Sought: a crystal among 11 crystals of three elements with a formation energy of -0.6578 eV/atom, to within 0.0900 eV/atom. Calculations use SevenNet-0 in SevenNet, one candidate after another.

The following values of mean nearest-neighbour distance for the candidates come from earlier calculations.

<table>
<tr><th>candidate</th><th>mean nearest-neighbour distance (Å)</th></tr>
<tr><td>LiAlF4 (P-43m)</td><td>1.7464</td></tr>
<tr><td>Ti4TeS3 (P-6m2)</td><td>2.5095</td></tr>
<tr><td>Ni2CuS4 (spinel)</td><td>2.2703</td></tr>
<tr><td>In2Cd5Ag (I4/mmm)</td><td>3.1226</td></tr>
<tr><td>CsBSe3 (P2_1/c)</td><td>2.4011</td></tr>
<tr><td>Cd2TeSe (Pmc2_1)</td><td>2.7417</td></tr>
<tr><td>V4GaTe8 (F-43m)</td><td>2.6820</td></tr>
<tr><td>NiCu2Ag (F-43m)</td><td>2.5735</td></tr>
<tr><td>In4SbP3 (Amm2)</td><td>2.6142</td></tr>
<tr><td>Ge3Se4O2 (P1)</td><td>2.0732</td></tr>
<tr><td>TiGe2O6 (C2)</td><td>1.7633</td></tr>
</table>

Within crystals of three elements, mean nearest-neighbour distance and formation energy mostly rise together in earlier results, with a larger mean nearest-neighbour distance giving a higher formation energy. This guides which candidate comes next. The search starts with TiGe2O6, which gives -2.1318 eV/atom. The value falls short, so the next candidate has a larger mean nearest-neighbour distance: CsBSe3 (2.4011 Å), giving -0.6029 eV/atom. This crystal meets the target within the tolerance, which ends the search.